We run VASP with PBE on Ba3HfTi2O9 (P4/mmm) and change the strain along [001] under uniaxial stress until the mean nearest-neighbour distance lands on 2.1936 Å, within 0.0009 Å. The runs are limited to -1, 0, +1 and +2 %, and nothing in between.

Running first at 0 %, we get 2.1819 Å. Right now we are too low. Here the physics helps: stretching a crystal usually moves its atoms apart. That points us to +1 %, which gives 2.1880 Å. A straight line through the last two runs hits the target at about +1.9 %. The nearest setting we can use is +2 %, and it gives 2.1942 Å. We are within the tolerance now, so we can stop. In total it takes three runs.